# Search among crystals that contain silicon for a wanted volume per atom

This search went through 12 crystals that contain silicon to find one with a volume per atom of 25.3 Å³, within 0.5 Å³, with the volume per atom obtained for each candidate in turn from BEEF-vdW calculations in VASP 6.6.1. The mean atomic mass of each candidate was already known and is listed below.

```
candidate      structure  mean atomic mass (u)
Cu2HgSiTeSeS2         Cm                    78
La2Si2O7            C2/m                    41
HfSiS4          I4_1/amd                    56
HfSiO4          I4_1/amd                    45
HfSiSe4         I4_1/amd                    87
TaSi3Ge4           P-43m                    69
TiFe2Si          Heusler                    47
Ca6SiGeO2         P4/mmm                    37
Co3Si           P6_3/mmc                    51
TiV2Si6             C222                    35
RuSiO4              Cmmm                    32
NiSi                Pnma                    43
```

Previous results for crystals that contain silicon pointed to a larger volume per atom in those with a higher mean atomic mass, and this served as the guide for the search.

1. The calculation for the first candidate, RuSiO4, gave 9.4 Å³.
2. Since the value was too low, the next candidate had a higher mean atomic mass. This was Cu2HgSiTeSeS2, with a mean atomic mass of 78 u, and it gave 23.5 Å³.
3. A straight line through the last two results put the target at a mean atomic mass of about 84 u. Of the candidates left, HfSiSe4 came nearest, at 87 u, and it gave 25.2 Å³.

This was the crystal in question, found after three runs.